At what strain along [100] under uniaxial stress does the transverse strain of OsSb2 (Pnnm) come to −0.6 %, give or take 0.1 %? This search answers the question with PBEsol calculations run in VASP 6.6.1. Runs are available at -2, -1, +1 and +2 % and at no other settings.

The first run, at +1 %, gives −0.3 %.

The value obtained so far is too high. Since a crystal that is stretched in one direction usually shrinks across it, the next run uses +2 %, which gives −0.6 %. The result is close enough to the target of −0.6 %, and no further runs are needed.